## Selecting a crystal by magnetocrystalline anisotropy per volume from crystals that contain manganese

The goal is a magnetocrystalline anisotropy per volume of 0.5 MJ/m³, with a tolerance of 0.1 MJ/m³. We go through 10 crystals that contain manganese one at a time and calculate the magnetocrystalline anisotropy per volume with PBEsol in the unnamed plane-wave code. For each candidate, earlier calculations supply the orbital moment of the most magnetic element, shown in the table that follows.

| candidate | structure | orbital moment of the most magnetic element (μB) |
|---|---|---|
| MnAlNiIr | Pmmm | 0.031 |
| SrMnF6 | R-3m | -0.023 |
| SrMnWO6 | P312 | -0.024 |
| Mn4Co3Pd | P4/mmm | 0.013 |
| MnB2 | P6/mmm | 0.008 |
| MnCoGe | P6_3/mmc | 0.016 |
| MnAlNiAu | Pmmm | 0.022 |
| Mn3Ge2Pb | P6/mmm | 0.024 |
| Mn4FeCo3 | P4/mmm | 0.017 |
| MnGaNiRh | Pmmm | 0.018 |

Earlier results for crystals that contain manganese show that those with a higher orbital moment of the most magnetic element mostly have a lower magnetocrystalline anisotropy per volume. This guides the choice of the next candidate. First, we calculate MnGaNiRh and obtain -1.5 MJ/m³. The result lies below the target. We move to a lower orbital moment of the most magnetic element and take Mn4Co3Pd (0.013 μB), which yields 0.5 MJ/m³. This crystal is the one the search looks for, so the search ends here.